Searching crystals that contain oxygen for a given density

I wanted one of 11 crystals that contain oxygen with a density of 4.5 g/cm³, within 0.1 g/cm³. The candidates were calculated one by one with MACE-MPA-0+D3(BJ) in MACE 0.3.16.

Known mean atomic mass for all candidates:

<table>
<tr><th>candidate</th><th>mean atomic mass (u)</th></tr>
<tr><td>ZrHfTi6O16 (P1)</td><td>33.87</td></tr>
<tr><td>BaSrHf2O6 (I-42m)</td><td>67.79</td></tr>
<tr><td>Mg3ZnO4 (C2/m)</td><td>25.29</td></tr>
<tr><td>TiSi3O8 (P3m1)</td><td>21.68</td></tr>
<tr><td>CsLiTa2O6 (Fm-3m)</td><td>59.77</td></tr>
<tr><td>Sr3Nb2CdO9 (P-3m1)</td><td>47.00</td></tr>
<tr><td>SrHfO3 (R-3c)</td><td>62.82</td></tr>
<tr><td>HfGe5N4O6 (Cm)</td><td>43.35</td></tr>
<tr><td>Si2GeSnO8 (P2/m)</td><td>31.29</td></tr>
<tr><td>MgZn2In2O6 (R3m)</td><td>43.70</td></tr>
<tr><td>Ba2YNbO6 (Fm-3m)</td><td>55.25</td></tr>
</table>

The earlier results for crystals that contain oxygen point to a trend: a higher mean atomic mass mostly goes along with a higher density. That's what guides the choice here.

I started with Ba2YNbO6, which gives 6.0 g/cm³.

Since the result is above the target, I picked a crystal with a lower mean atomic mass, HfGe5N4O6 with 43.35 u, and got 6.3 g/cm³.

HfGe5N4O6 went in the opposite direction to what the mean atomic mass suggested, so the mean atomic mass is only a rough guide. Since the result is above the target, I picked a crystal with a lower mean atomic mass, Mg3ZnO4 with 25.29 u, and got 4.4 g/cm³.

This crystal fits 4.5 g/cm³, which means the search is over after three runs.